The task is to find, among 11 crystals that contain hafnium, one whose volume per atom is 24.0 Å³, within 0.6 Å³. Candidates are calculated one after another with GFN1-xTB in tblite. For each candidate, the mean atomic mass is known in advance:

| candidate | structure | mean atomic mass (u) |
|---|---|---|
| HfTi5C3N3 | Cm | 41.32 |
| HfTaSi8C10 | Cm | 35.21 |
| HfTiV2C2N2 | P4/mmm | 47.53 |
| HfSi3C4 | Amm2 | 38.85 |
| HfSi5N8 | Pm | 30.78 |
| Zr2HfWS8 | C2/m | 66.77 |
| Zr2HfTiS8 | C222 | 55.44 |
| ZrHfTi2Se8 | C222 | 83.10 |
| Zr3HfSe8 | C222 | 90.33 |
| ZrHfTi2S8 | Cmm2 | 51.83 |
| HfTi4N5 | R-3m | 44.00 |

The choice is guided by earlier results for crystals that contain hafnium, where a higher mean atomic mass mostly went along with a larger volume per atom. The first candidate is HfTaSi8C10, with a volume per atom of 12.0 Å³. Because the result is too low, Zr2HfWS8 is calculated next. Its mean atomic mass of 66.77 u is higher, and it yields 22.8 Å³. The result is below the target, which points to a crystal with a higher mean atomic mass. For ZrHfTi2Se8, with a mean atomic mass of 83.10 u, the value obtained is 24.0 Å³. That matches the target within the tolerance. This crystal is the one we were looking for.